Finding the pressure that gives SiO2 (Fd-3m) the wanted minimum direct gap

For SiO2 (Fd-3m), we search for the pressure that gives a minimum direct gap of 5.454 eV, within 0.006 eV. Each run uses PBE in Quantum ESPRESSO. We can run the calculations only at 0, 1.5, 3 and 4.5 GPa.

At 1.5 GPa, the first calculation yields 5.419 eV.

The value is too low. With only one run we cannot tell the direction, so a second run at 3 GPa follows and gives 5.455 eV. The result falls within the tolerance, and we stop after two runs.